Using GPAW 26.7.0 with PBEsol, we calculate the formation energy of 8 crystals of space group Pm-3m that contain chlorine one at a time until one comes within 0.05 eV/atom of −1.88 eV/atom.

The mean nearest-neighbour distance of every candidate is already known from earlier calculations. The table below collects these values.

```
candidate  mean nearest-neighbour distance (Å)
Tl4Br3Cl                                 3.251
CsAg3Cl4                                 2.950
Ca3PCl3                                  2.812
Tl4BrCl3                                 3.193
Ca3SbCl3                                 2.943
Cs3AgCl4                                 3.309
Ca3AsCl3                                 2.845
Ca3BiCl3                                 2.970
```

Among crystals of space group Pm-3m that contain chlorine, earlier results indicate that the mean nearest-neighbour distance and the formation energy tend to rise together. This is used to guide the choice.

Starting with Tl4Br3Cl, the calculation gives −0.89 eV/atom. Too high, so a smaller mean nearest-neighbour distance is called for. The next choice is Ca3SbCl3, at 2.943 Å, and it yields −1.91 eV/atom. It therefore matches the target of −1.88 eV/atom, and the search is complete.